We look for the strain along [0001] under uniaxial stress at which NiPt (R-3m) has a volume per atom of 13.17 Å³. A deviation of up to 0.01 Å³ is accepted. Each run is a PBEsol calculation with VASP 6.6.1. The list of possible settings is fixed: -1.2, 0, +1.2 and +2.4 %. Runs at other settings are not possible.

We start at +1.2 %. The result is 13.08 Å³.

The search stands at a value that is too low. It is known that stretching a crystal usually gives it more volume. Following that, the next setting is +2.4 %. It gives 13.17 Å³. This matches 13.17 Å³ within the tolerance. No further runs are needed.